Tuning the mean nearest-neighbour distance of AlCuSiSe4 (I-4) by biaxial strain in the (001) plane

We look for the biaxial strain in the (001) plane that brings the mean nearest-neighbour distance of AlCuSiSe4 (I-4) to 2.3509 Å, to within 0.0010 Å, with PBE calculations run in the unnamed code. Runs can be done only at -3, -1.5, 0, +1.5 and +3 %.

A first calculation at +1.5 % yields 2.3637 Å.

The current result is too high. Because stretching a crystal usually moves its atoms apart, the step goes to −1.5 %. It gives 2.3510 Å.

That meets the target 2.3509 Å within the tolerance. Search complete after two runs.